To find which of 12 crystals that contain bismuth reaches a band gap of 1.22 eV (within 0.10 eV), candidates were run one by one with r2SCAN+D3(BJ) in the unnamed plane-wave code.

From earlier calculations, the mean nearest-neighbour distance of each candidate is:

| candidate | mean nearest-neighbour distance (Å) |
|---|---|
| LaAl2BiO6 (P4_2/mcm) | 2.015 |
| LuBiO4 (I4_1/a) | 2.070 |
| BiSbSe2S (P2/m) | 2.809 |
| BiCl (C2/m) | 2.831 |
| MgBi2O6 (P4_2/mnm) | 2.079 |
| In2Bi2Te3S3 (Pm) | 2.746 |
| Bi8Se9 (R-3m) | 2.914 |
| NaBiS2 (Cccm) | 2.819 |
| BiI (zinc blende) | 3.227 |
| Y2Bi2NCl (P3m1) | 2.825 |
| BiBr (C2/m) | 2.940 |
| Li4TaNb2BiO12 (R3) | 1.941 |

For crystals that contain bismuth, earlier results link a larger mean nearest-neighbour distance to a smaller band gap in most cases. The choice of candidates follows that trend.

Li4TaNb2BiO12 was calculated first and gives 2.52 eV. Too high. Moving to a larger mean nearest-neighbour distance, the next candidate is BiSbSe2S (2.809 Å), which gives 0.33 eV. Too low. Moving to a smaller mean nearest-neighbour distance, the next candidate is In2Bi2Te3S3 (2.746 Å), which gives 0.71 eV. That is too low, so a crystal with a smaller mean nearest-neighbour distance is next: MgBi2O6, with a mean nearest-neighbour distance of 2.079 Å. It gives 0.16 eV. Against expectation, MgBi2O6 lands further from the target. Mean nearest-neighbour distance alone does not decide the outcome, and the search goes on. Since the result falls short, LaAl2BiO6 is chosen for its smaller mean nearest-neighbour distance of 2.015 Å. Result: 3.43 eV. The value is above target. A larger mean nearest-neighbour distance should help, so LuBiO4 (mean nearest-neighbour distance 2.070 Å) was run next and gives 1.16 eV. This is the crystal the search was looking for, so it ends here.